Target: a volume per atom of 12.844 Å³ (tolerance 0.030 Å³) for GaInN2 (Pm), adjusted through the share of Ga replaced by Al. Method: LDA, SIESTA. Within this data set, the setting takes the values 0, 25, 50, 75 and 100 % only.

The initial calculation at 75 % yields 12.717 Å³. The value is too low. To determine the direction of change, a second run at 25 % was made, which gives 12.979 Å³. A linear estimate based on the last two runs gives about 51 %. Of the available settings, 50 % is closest. It yields 12.856 Å³. This is within the tolerance, and the search ends after three runs.